The question is at which biaxial strain in the (001) plane the mean nearest-neighbour distance of TiNbN2 (P4/mmm) reaches 2.143 Å, within 0.002 Å. This can be answered with calculations using PBEsol in Quantum ESPRESSO. The set of settings is fixed at -2.4, -1.6, -0.8 and 0 %, and runs outside that set are not possible.

A first run at -2.4 % comes out at 2.103 Å.

Here it helps to recall that stretching a crystal usually moves its atoms apart. The value is currently too low, so the next run uses -0.8 % and gives 2.138 Å.

The last step went the right way but not far enough, so the next run is at 0 %, further on. It gives 2.142 Å.

That counts as a match for the target, and the search is finished after three runs.